For Zr2HfCo6Si6 (C2/m), the biaxial strain in the (001) plane giving a mean nearest-neighbour distance of 2.3194 Å, to within 0.0010 Å, was sought through a series of calculations with PBEsol in VASP 6.6.1. Calculations could be carried out only at -1.6, -0.8, 0, +0.8 and +1.6 %.

A first calculation at 0 % yielded 2.3451 Å. It was known that stretching a crystal usually moves its atoms apart. As the value was too high, −0.8 % was chosen next, and it gave 2.3327 Å.

The straight line through the two most recent results crossed the target near −1.66 %. At −1.6 %, the nearest available setting, the result was 2.3190 Å. The target of 2.3194 Å was thereby met within the tolerance, and the search ended after three runs.